## The work function of films that contain magnesium and a search for a set value

The task is to find which of 12 films that contain magnesium has a work function of 3.911 eV, to within 0.080 eV. We work through the candidates one by one. The calculations use PBE in VASP 6.6.1. The table below lists the mean nearest-neighbour distance of each candidate. These values come from earlier calculations.

```
candidate       crystal structure                    film  mean nearest-neighbour distance (Å)
Mg5In(10-10)                P-62m                   4.8 Å                                 3.12
Ca6MgAu(100)                 C2/m                   5.9 Å                                 3.14
MgHg2(110)                 I4/mmm                  13.8 Å                                 2.98
Mg5Au(10-10)                  R32                   7.7 Å                                 2.79
MgAu(110)               CsCl type                   9.3 Å                                 2.82
CaMg(100)                    Cmmm                   7.8 Å                                 3.26
MgCd2O3(10-10)              P-3m1                  11.2 Å                                 2.16
SrMg(110)               CsCl type                  11.8 Å                                 3.49
MgNiBi(110)          half-Heusler                   6.7 Å                                 2.65
MgTe2(111)                   Pa-3                   4.1 Å                                 2.74
MgSiP2(10-10)                R-3m                   7.1 Å                                 2.38
Mg3ScCd2(110)                   –  8 Å, Sc at the surface                                 3.00
```

Earlier results for films that contain magnesium show a trend. Those with a larger mean nearest-neighbour distance mostly have a smaller work function. I used this to choose the next candidate. For Mg3ScCd2(110), the first candidate, we get 3.425 eV. This is too low. So we pick a crystal with a smaller mean nearest-neighbour distance: MgTe2(111), with 2.74 Å. It gives 4.729 eV. The value is too high, so the next crystal needs a larger mean nearest-neighbour distance. We try MgAu(110) (2.82 Å) and get 4.106 eV. This is too high. So we pick a crystal with a larger mean nearest-neighbour distance: MgHg2(110), with 2.98 Å. It gives 3.957 eV. This is within the tolerance. So this crystal is the one, found after four runs.